### Crystals of four elements screened for a given transverse speed of sound

This page records a search among 14 crystals of four elements for a transverse speed of sound of 1.8 km/s, within 0.1 km/s. Each candidate is calculated in turn with SevenNet-0 in SevenNet 0.13.0.

For reference, mean nearest-neighbour distance is listed below for all candidates, taken from calculations made earlier.

| candidate | structure | mean nearest-neighbour distance (Å) |
|---|---|---|
| Zr3TiNb2N6 | C2/m | 2.20 |
| BaCaSn2O6 | Fm-3m | 2.24 |
| La2AlGaO6 | C2/m | 2.03 |
| MnFe2CoNi4 | Pmmm | 2.47 |
| AlIn2As2P | I-4m2 | 2.54 |
| SmYO2F2 | R3m | 2.36 |
| ScAl2RuO6 | R3 | 1.93 |
| In3SbAsP | P3m1 | 2.65 |
| MnInAsSe | R3m | 2.61 |
| HfTiCO | P4/mmm | 2.21 |
| CuAgSi4Sb6 | Cm | 2.61 |
| Zn2CuGeO4 | R3m | 1.98 |
| ZnAgPO4 | I-4 | 1.74 |
| AlGaSbP | Pmm2 | 2.47 |

Earlier results for crystals of four elements show that those with a larger mean nearest-neighbour distance mostly have a lower transverse speed of sound. This was used to guide the choice of candidates. The search is started with In3SbAsP. Its transverse speed of sound is found to be 1.6 km/s. Too low a value is found, so the search moves to a smaller mean nearest-neighbour distance. For MnInAsSe, with 2.61 Å, 1.8 km/s is obtained. Since the result lies within the tolerance of the target, the search among the crystals is ended here, after two runs.